Screening crystals of space group Pmm2 for a chosen minimum direct gap

We search 11 crystals of space group Pmm2 for one with a minimum direct gap of 3.722 eV, within 0.100 eV. Each candidate is calculated separately with r2SCAN in VASP.

Earlier calculations give the formation energy of each candidate. They are listed below.

| candidate | formation energy (eV/atom) |
|---|---|
| Mg3AsP | −0.7265 |
| Si3Ge4Sn | 0.0531 |
| AlGa3As3P | −0.5147 |
| Al2In2Sb3As | −0.2794 |
| CaZr2PbO6 | −3.1364 |
| TaAlPb2O6 | −2.4618 |
| Cd8Te7Se | −0.5816 |
| BaHf2PbO6 | −3.2851 |
| WSnO5 | −1.9024 |
| ZnHgTeS | −0.4202 |
| BaPbPI | −0.8275 |

Among crystals of space group Pmm2, formation energy and minimum direct gap mostly move in opposite directions: a higher formation energy tends to mean a smaller minimum direct gap. This guides our choice.

We calculate WSnO5 first and get 0.895 eV. The value is below the target. We move to a lower formation energy and try BaHf2PbO6 (−3.2851 eV/atom), which gives 4.237 eV. A line through the last two points suggests a formation energy of roughly −3.0720 eV/atom. Among those left, CaZr2PbO6 is closest at −3.1364 eV/atom and gives 3.757 eV. That matches 3.722 eV. The search ends after three runs.